What pressure brings the mean nearest-neighbour distance of MoSi2 (I4/mmm) to 2.56 Å? We accept anything within 0.01 Å and find it with PET-OMat-S calculations in UPET 0.3.1. The list of possible settings is short: 0, 4, 8 and 16 GPa. Nothing outside that list can be run.

The first run is at 0 GPa, and it gives 2.60 Å. The value so far is too high. We know that pressure usually brings the atoms closer together, so the next setting should be on the side this points to. That is 8 GPa, and it gives 2.58 Å.

Putting a straight line through the last two results puts the target at roughly 16.0 GPa. The closest setting is 16 GPa, and there we get 2.56 Å. That is within the tolerance, and the search stops after three runs.